# Picking a crystal with a set bulk modulus from crystals that contain silver

The question is which of 11 crystals that contain silver has a bulk modulus of 49.2 GPa, within 5.0 GPa. The bulk modulus is calculated with PET-OMat-S in UPET, one candidate at a time. Earlier calculations give the formation energy of every candidate, listed below.

| candidate | structure | formation energy (eV/atom) |
|---|---|---|
| Al5AgWMo | P4/mmm | -0.069 |
| NiCuAg2Au4Sn4 | C2/m | -0.096 |
| AgPt7 | Fm-3m | -0.008 |
| CuAgPdSn | P2_1 | -0.179 |
| Ag2GePbS4 | C2/m | -0.158 |
| SrAg2Se2 | P-3m1 | -0.879 |
| Li2AgP | P6_3/mmc | -0.511 |
| InAgSe2 | P3m1 | -0.358 |
| AgAu3 | Cu3Au type | -0.057 |
| GaCuAg5Sn | Amm2 | 0.023 |
| Co10NiAg | P3m1 | 0.095 |

For crystals that contain silver, earlier results suggest that a higher formation energy usually comes with a higher bulk modulus, so the choice follows that trend.

Starting with GaCuAg5Sn, the result is 75.7 GPa. To bring the value down, NiCuAg2Au4Sn4 is next, as its formation energy is lower (-0.096 eV/atom). The result is 75.1 GPa. Too high. Moving to a lower formation energy, the next candidate is CuAgPdSn at -0.179 eV/atom, giving 105.6 GPa. Against expectation, CuAgPdSn lands further from the target, which shows that formation energy isn't the only factor. With the last result too high, Li2AgP follows (formation energy -0.511 eV/atom, which is lower), and it gives 55.1 GPa. Since the result is above the target, I picked SrAg2Se2, with a lower formation energy of -0.879 eV/atom, and got 49.0 GPa. Close enough: this is the crystal that was wanted.